I searched 9 crystals of space group C2/m for one with a minimum direct gap of 2.09 eV, allowing 0.09 eV either way. The minimum direct gap of each candidate came from a separate r2SCAN calculation in GPAW 26.7.0.

The table below lists the mean nearest-neighbour distance for each candidate, as known from earlier calculations.

```
candidate   mean nearest-neighbour distance (Å)
TiSi3O8                                  1.7899
MgZn2SnO4                                2.1145
HfPtSn2Se8                               2.5961
AlGaS3                                   2.3024
HfTiSn2S8                                2.4990
NaSbS2                                   2.5745
Ta2O5                                    1.8695
Y2Sc3N5                                  2.2552
Ca2TaBiO6                                2.0927
```

For crystals of space group C2/m, earlier results suggest a trend: the mean nearest-neighbour distance and the minimum direct gap tend to move in opposite directions, so those with a larger mean nearest-neighbour distance mostly have a smaller minimum direct gap. This guides which one to pick.

For the first run I took Ca2TaBiO6, and the result is 2.83 eV. The result is above the target. I therefore moved to a crystal with a larger mean nearest-neighbour distance, namely AlGaS3 (2.3024 Å), which gives 2.07 eV. That is close enough to 2.09 eV, so the search stops with this crystal.